Selecting from crystals that contain titanium by their formation energies

This section searches 9 crystals that contain titanium for a crystal with a formation energy of −1.502 eV/atom, to within 0.100 eV/atom. Each candidate in turn is calculated in VASP with r2SCAN. For every candidate the mean nearest-neighbour distance is already known from earlier calculations. The table below collects these values.

| candidate | structure | mean nearest-neighbour distance (Å) |
|---|---|---|
| LuTi2BiO6 | P4/mmm | 2.10 |
| TiNiO3 | R3c | 1.90 |
| TiAu8 | I4/mmm | 2.85 |
| Ti2WSi5Ge | C2 | 2.54 |
| Na3TiCo2O6 | C2/m | 2.08 |
| TiSiO4 | C2/m | 1.81 |
| TiVGe2 | R-3m | 2.52 |
| HfTi2SiC4 | P3m1 | 1.99 |
| HfTiTaNbN4 | P2 | 2.16 |

In the search that follows, one guide is the trend seen earlier for crystals that contain titanium: where the mean nearest-neighbour distance is larger, the formation energy is mostly higher as well.

The first candidate is TiSiO4, whose formation energy comes out at −3.016 eV/atom. Since the value falls short of the target, the search moves to HfTiTaNbN4, whose mean nearest-neighbour distance of 2.16 Å is larger. Its result is −1.556 eV/atom. This crystal is the one sought, and the search ends after two runs.